The target is an effective hole mass of 0.570 mₑ, with a tolerance of 0.020 mₑ. There are 14 crystals of space group P3m1 to choose from. We calculate them one at a time, with LDA in GPAW. Keep in mind how the structures were prepared. They were relaxed earlier with PBE.

Earlier calculations give the band gap of each candidate. The table below lists these values.

| candidate | band gap (eV) |
|---|---|
| Al2GaAs2P | 1.11 |
| ScGa5N6 | 1.98 |
| Si4GeC5 | 1.75 |
| LuScBi2O6 | 1.62 |
| AlGa5P6 | 1.25 |
| ScAlGa2N4 | 2.43 |
| CdPbTeSe | 0.43 |
| GaAlN2 | 2.77 |
| B2PN | 0.33 |
| ZnCdTe2 | 0.40 |
| Al3SbAs2 | 0.38 |
| Zn3CdSe2S2 | 0.46 |
| Zn3SeS2 | 1.18 |
| Ga2InB3N6 | 0.65 |

We can use earlier results for crystals of space group P3m1. In these, a larger band gap usually comes with a larger effective hole mass. So the band gap helps us choose.

1. The search starts at B2PN. There the effective hole mass is 0.330 mₑ.
2. The target is higher than this. We move to a crystal with a larger band gap. That is Al2GaAs2P, at 1.11 eV. The result is 0.164 mₑ.
3. With Al2GaAs2P, we got further from the target. The rule of thumb did not work here. Other things besides the band gap matter. The search goes on. With the result too low, I turned to ScAlGa2N4, which has a larger band gap (2.43 eV), and obtained 0.577 mₑ.

This is the crystal we were looking for. The search stops here.